## Finding a crystal with a chosen band gap among crystals that contain silicon

The goal is to find which of 11 crystals that contain silicon has a band gap of 7.98 eV, within 0.30 eV. The band gap is calculated with PBE0 in VASP, one candidate at a time. These calculations start from structures that had already been relaxed with PBEsol.

The mean atomic mass does not need to be calculated. The table lists it for every candidate.

```
candidate  structure  mean atomic mass (u)
ZrSiO4         P-4m2                    31
SiGeO4          Cmmm                    27
Si3Ge5          P3m1                    56
HfSiO4          Pmmm                    45
SiO2        P4_12_12                    20
SiGe5           P3m1                    65
CaTiSiO5        C2/c                    25
HfSiO4      I4_1/amd                    45
SiGeSn2O8       Pmmm                    39
HfSiO4          Cmmm                    45
GeSiC2          P3m1                    31
```

Earlier results for crystals that contain silicon show a trend. Those with a higher mean atomic mass mostly have a smaller band gap. We use this to guide the choice.

For the first run, I chose HfSiO4 (Pmmm). Its calculated band gap is 4.44 eV. This result is too low. So the next candidate should have a lower mean atomic mass. I chose SiO2, with a mean atomic mass of 20 u. It gives 8.18 eV. The target of 7.98 eV is met within the tolerance. The search over crystals took two runs.